Screening crystals that contain manganese by elastic constant C33

Calculations with LDA in the unnamed plane-wave code are used, one candidate at a time, to find which of 9 crystals that contain manganese reaches an elastic constant C33 of 288.91 GPa, allowing 10.00 GPa. Earlier calculations have already provided the mean nearest-neighbour distance of every candidate, summarised in the table that follows.

\begin{tabular}{lr}
\hline
candidate & mean nearest-neighbour distance (Å) \\
\hline
Mn3Ge2Pb (P6/mmm) & 2.47 \\
Mn6ZnGeC2 (P4/mmm) & 2.01 \\
Mn4Co3Pt (P4/mmm) & 2.44 \\
Mn2FeNi (P4/mmm) & 2.39 \\
Mn4FeCo3 (P4/mmm) & 2.39 \\
MnZnS2 (P4/mmm) & 2.44 \\
Mn3Ge2Sn (P6/mmm) & 2.46 \\
Mn4Co3Ni (P4/mmm) & 2.41 \\
Mn6NiIrN2 (P4/mmm) & 1.97 \\
\hline
\end{tabular}

The choice is guided by earlier results for crystals that contain manganese, in which the elastic constant C33 mostly falls as the mean nearest-neighbour distance rises. First to be calculated is Mn6NiIrN2, which comes out at 674.72 GPa. That is too high, so a crystal with a larger mean nearest-neighbour distance is chosen next: Mn3Ge2Sn, whose mean nearest-neighbour distance is 2.46 Å. It gives 283.81 GPa. The value is close enough to the target of 288.91 GPa, so the search ends with this crystal.